Which of 12 crystals that contain indium has a mean nearest-neighbour distance of 2.443 Å, to within 0.020 Å? The mean nearest-neighbour distance is calculated for one candidate at a time, with MACE-MPA-0+D3(BJ) in MACE 0.3.16.

The mean atomic mass needs no calculation, as it is known for all candidates. It is shown in the table below.

| candidate | mean atomic mass (u) |
|---|---|
| AlIn3P4 (P3m1) | 62 |
| ScInO3 (P6_3/mmc) | 42 |
| Al2GaInS6 (R3) | 43 |
| Al4In4Te2Se3S3 (P3m1) | 72 |
| In2CuAuO4 (C2/m) | 69 |
| CsInO2 (P6_3/mmc) | 70 |
| In2S3 (P6_1) | 65 |
| AlIn3As2P2 (Pmm2) | 73 |
| Al7InN8 (P3m1) | 26 |
| Al2GaIn2P5 (Pm) | 51 |
| GaInSb2 (Pmn2_1) | 107 |
| MgIn2O4 (spinel) | 45 |

In earlier results for crystals that contain indium, crystals with a higher mean atomic mass have usually had a larger mean nearest-neighbour distance. The search makes use of this trend.

First, In2CuAuO4 is calculated, giving a mean nearest-neighbour distance of 2.012 Å. The value lies below the target, and the next choice is therefore GaInSb2, with a higher mean atomic mass of 107 u. Its result is 2.693 Å. To bring the value down, we pick a crystal with a lower mean atomic mass: AlIn3As2P2, at 73 u. This gives 2.501 Å. The value lies above the target, and the next choice is therefore CsInO2, with a lower mean atomic mass of 70 u. Its result is 2.457 Å. That is within the tolerance, so the search ends here after four runs.